Target: a mean nearest-neighbour distance of 2.403 Å, within 0.050 Å. Candidates: 12 crystals of space group Cmc2_1. Method: PBEsol in VASP 6.6.1, one candidate per run. The mean atomic mass is known for every candidate. It is listed below.

```
candidate  mean atomic mass (u)
ZrSiO4                       31
Ga3AsP2                      58
GaIn2N3                      57
KYCdAs2                      78
BaMg2Sb2                     86
Zr3N2O3                      44
MnTe                         91
Ca3Mn2O7                     29
K2S3                         35
InB2N3                       30
Ag5AsS4                      74
PdAs                         91
```

This trend holds for crystals of space group Cmc2_1 in earlier results: a higher mean atomic mass mostly means a larger mean nearest-neighbour distance. It guides the next choice.

First, BaMg2Sb2: the mean nearest-neighbour distance is 2.972 Å.

Too high, so a crystal with a lower mean atomic mass is tried: GaIn2N3, at 57 u, which gives 2.018 Å.

A linear estimate from the last two results points to a mean atomic mass near 69 u. The closest remaining candidate is Ag5AsS4 (74 u). Its result is 2.398 Å.

This crystal matches the target of 2.403 Å. No further candidates are needed.